### Searching crystals that contain cadmium for a chosen mean nearest-neighbour distance

Among 10 crystals that contain cadmium, we look for one with a mean nearest-neighbour distance of 2.81 Å, within 0.02 Å. We calculate candidates one by one with PBEsol in VASP. The table lists the mean atomic mass of each candidate, which we already know.

```
candidate            mean atomic mass (u)
Mn2CdHgS4 (P3m1)                    68.89
Mg3Zn3Cd2Te8 (Cmm2)                 94.67
Sc3AlCd2O8 (R-3m)                   36.76
ZnCdSeS (R3m)                       72.21
CdHg2Te3 (Imm2)                    149.40
Al2CdPt (P-3m1)                     90.36
ZnCd3Se3S (Amm2)                    83.95
CdSnBi2 (I-42d)                    162.27
CdHg2SeS2 (Cmc2_1)                 109.45
Mg3CdSe4 (Cm)                       62.65
```

Among crystals that contain cadmium, a higher mean atomic mass mostly goes with a larger mean nearest-neighbour distance, according to earlier results. This guides our next pick.

First we calculate ZnCdSeS, which gives a mean nearest-neighbour distance of 2.44 Å. The value is too low. Next comes CdHg2Te3, whose mean atomic mass of 149.40 u is higher, and it gives 2.82 Å. So this is the crystal we want. The search takes two runs in total.